The task is to find the pressure at which MgZn2SeS2 (P3m1) has a mean nearest-neighbour distance of 2.356 Å, to within 0.002 Å. Calculations with PBE, run in GPAW, are used for this. The admissible settings are 0, 1, 2, 3 and 4 GPa, and no values between them are computed.

We begin at 0 GPa, which yields 2.389 Å. The value so far is too high. Since pressure usually brings the atoms closer together, the next setting is 1 GPa, which gives 2.377 Å. A straight line through the last two runs reaches the target at about 2.7 GPa. The nearest available setting is 3 GPa, which gives 2.356 Å. Since this value is within the tolerance, no further run is needed. In total, the search took three runs.